The aim is to find, among 10 films with (0001) faces, a crystal with a surface energy of 1.96 J/m², to within 0.07 J/m². Each candidate is calculated in turn with PET-OMAD-S+D3(BJ) in UPET 0.3.1. Earlier calculations supply the following mean nearest-neighbour distances for the candidates.

```
candidate,crystal structure,film,mean nearest-neighbour distance (Å)
Si3N4(0001),P6_3/m,7.3 Å,1.68
MgSnO3(0001),R-3,18.8 Å,2.01
In2S3(0001),R-3c,8.8 Å,2.56
Ge3N4(0001),P6_3/m,6.2 Å,1.78
GeO2(0001),P3_221,5.7 Å,1.70
AlGaO3(0001),R-3,13.3 Å,1.86
Rh2O3(0001),R-3c,4.6 Å,1.91
Sn3N4(0001),P6_3/m,3.5 Å,2.01
Y2O3(0001),R-3c,10.0 Å,2.15
CrSi2(0001),P6_422,8.4 Å,2.38
```

Earlier results for films with (0001) faces show that those with a larger mean nearest-neighbour distance mostly have a lower surface energy. I use this to guide the choice. The search begins with Rh2O3(0001), with a surface energy of 1.78 J/m². Since the value falls short, I move to a smaller mean nearest-neighbour distance and choose AlGaO3(0001) (1.86 Å). The result is 1.55 J/m². Contrary to the rule of thumb, the result for AlGaO3(0001) drifted away from the target. The mean nearest-neighbour distance is not the only factor. Since the value falls short, I move to a smaller mean nearest-neighbour distance and choose GeO2(0001) (1.70 Å). The result is 1.93 J/m². The result is close enough to 1.96 J/m². I take this crystal as the answer.